# Screening crystals of space group C2/m that contain chlorine by band gap

The task is to find which of 13 crystals of space group C2/m that contain chlorine has a band gap of 4.379 eV, within 0.100 eV. The band gap is calculated for one candidate at a time, with LDA (VWN) in FLEUR. All structures had first been relaxed with PBE+D3(BJ).

The mean atomic mass of every candidate is already known. It is listed below.

| candidate | mean atomic mass (u) |
|---|---|
| Cd3Bi2S2Cl8 | 74 |
| MgZnCl4 | 39 |
| AgSbCl4 | 62 |
| CuCl2 | 45 |
| InAgCl4 | 61 |
| MgCdCl4 | 46 |
| AlCl3 | 33 |
| AuBiCl4 | 91 |
| CaCdCl4 | 49 |
| Hg3Bi2S2Cl8 | 91 |
| Mg2ZnCl6 | 36 |
| YCl3 | 49 |
| CuBiCl4 | 69 |

Among crystals of space group C2/m that contain chlorine, a higher mean atomic mass mostly goes with a smaller band gap. Earlier results show this. The choice of candidate follows from it.

The first candidate is Cd3Bi2S2Cl8. Its band gap comes out at 2.564 eV. The result is too low. Next comes CaCdCl4, with a lower mean atomic mass of 49 u. Its value is 3.451 eV. Too low. The next pick is MgZnCl4, whose mean atomic mass is lower, at 39 u. The result is 4.097 eV. A straight line through the last two results puts the target at a mean atomic mass of about 35 u. Of the remaining candidates, Mg2ZnCl6 comes nearest, at 36 u. It gives 4.343 eV. This is the crystal sought. The search is complete.